We determine the pressure for which the density of Ba3Ti2SnO9 (P4/mmm) comes to 6.40 g/cm³, within 0.03 g/cm³, by a sequence of calculations with PBE in VASP. At settings other than 0, 4, 8 and 16 GPa, no runs could be done.

Starting at 0 GPa, one obtains 6.25 g/cm³. It is known that pressure raises the density. With the current value too low, the search therefore moves to 4 GPa, where the result is 6.41 g/cm³. The result therefore agrees with the target of 6.40 g/cm³ within the tolerance, and no further run is needed. A value of exactly 6.40 g/cm³ corresponds, by interpolation, to about 3.75 GPa.